Our task is to locate the biaxial strain in the (0001) plane that brings the volume per atom of Sn3Se2S4 (P-3m1) to 23.225 Å³, within 0.040 Å³, by means of PBE+D3(BJ) calculations in GPAW. Calculations are available only at the following settings: -1.5, -0.75, 0, +0.75 and +1.5 %.

The calculation at 0 %, our starting point, gives 23.419 Å³. As the value found so far is too high and stretching a crystal usually gives it more volume, the search continues with -1.5 %. The result at this setting is 23.049 Å³.

From a linear estimate based on the last two runs, the target should be reached at about -0.79 %. The run at -0.75 %, the nearest possible setting, gives 23.245 Å³. The result is within the tolerance, so the target of 23.225 Å³ is met and no further runs are needed.